### Pressure and the density of Cs4TiGeCl12 (R-3m)

The task is to find the pressure at which Cs4TiGeCl12 (R-3m) has a density of 3.8 g/cm³, within 0.1 g/cm³. The runs use SevenNet-0 in SevenNet. Runs can be made only at 0, 2, 4 and 8 GPa. Settings in between cannot be run.

The search begins at 0 GPa, with a result of 3.0 g/cm³. Because pressure raises the density and the current value is too low, the next setting to try is 2 GPa. This yields 3.5 g/cm³.

The last two runs define a straight line. It hits the target near 3.2 GPa. The run at 4 GPa, the nearest setting, gives 3.8 g/cm³. The tolerance is met. The search stops here.

All runs are collected below. They appear in the order in which they were made.

| pressure (GPa) | density (g/cm³) |
|---|---|
| 0 | 3.0 |
| 2 | 3.5 |
| 4 | 3.8 |